**Finding the pressure that gives TaNb3AsP3 (Cm) a chosen lattice parameter a**

This search asks which pressure gives TaNb3AsP3 (Cm) a lattice parameter a of 11.498 Å, with a tolerance of 0.020 Å. The answer comes from a series of calculations with PBEsol in VASP 6.6.1. Only 0, 5, 10, 15 and 20 GPa are available as settings for the runs, and any answer must be chosen from among them.

To get started, we calculate at 0 GPa and obtain 11.837 Å. Since the result so far is too high and since pressure usually shortens the lattice parameters, the sensible next step is 10 GPa. Running it gives 11.594 Å. From a linear estimate based on the latest two runs, the target should be reached at about 14.0 GPa. We choose 15 GPa as the nearest setting and obtain 11.488 Å. This is close enough to 11.498 Å to count as a match, so no further runs are needed. In total we made three runs.